The aim is to determine the biaxial strain in the (010) plane at which the Fermi velocity of Fe2Co (Fmmm) reaches 3.558 ×10⁵ m/s to within 0.008 ×10⁵ m/s. The question is addressed through calculations with PBEsol in VASP 6.6.1. Runs were possible at -1.5, -0.75, 0, +0.75 and +1.5 % only, and the discussion below is confined to these settings.

A first run is made at 0 %, yielding 3.542 ×10⁵ m/s. This value is below the target, and a single run does not reveal in which direction the setting should change. A second calculation is therefore made at +1.5 %, giving 3.615 ×10⁵ m/s. As the target is enclosed by the results at 0 % and +1.5 %, the search continues at +0.75 %, which lies within this interval, and gives 3.582 ×10⁵ m/s. The results for the adjacent settings 0 % and +0.75 % bracket the target of 3.558 ×10⁵ m/s, and no setting lies between them. Since neither result is within the tolerance, the search concludes without success. The best available setting is 0 %, which gives 3.542 ×10⁵ m/s, while linear interpolation places the target at about +0.30 %.

The runs described above are collected in the table below, in the order in which they were carried out.

```
strain (%)  mean Fermi velocity (×10⁵ m/s)
0                                    3.542
1.5                                  3.615
0.75                                 3.582
```